Using the unnamed code and PBE, we search for the share of Zn replaced by Cd at which Zn4SeS3 (Amm2) reaches a density of 4.62 g/cm³ within 0.03 g/cm³. Calculations are available only at the following settings: 0, 25, 50, 75 and 100 %.

The first run, at 25 %, gives 4.48 g/cm³. This is too low. With one point we cannot tell which way to go, so a second run is made at 50 %. It gives 4.63 g/cm³. Since this result is within the tolerance of the target, no further run is needed.